The search covers 8 crystals that contain phosphorus. Goal: a band gap of 1.89 eV, within 0.05 eV. Each candidate is run separately with AM05 in Quantum ESPRESSO 7.5. Structures come from an earlier relaxation with PBE. For all candidates, the mean atomic mass is available beforehand:

```
candidate,mean atomic mass (u)
In3Sb2P (I4/mmm),103
Al2AsP (P-4m2),40
Ga3Sb2P (I4/mmm),81
La2Be3AsP3 (P-6m2),53
AlP (wurtzite),29
AlIn4As2P3 (Cm),73
Ga4As3P (Cm),67
In2PCl (R-3m),74
```

In earlier results on crystals that contain phosphorus, mean atomic masses and band gaps mostly move in opposite directions: a higher mean atomic mass, a smaller band gap. That guides the choice. A first run on In2PCl returns a band gap of 0.00 eV. To bring the value up, the next candidate has a lower mean atomic mass: AlP (29 u). It returns 1.87 eV. The search ends here, after two runs. This crystal is the one sought.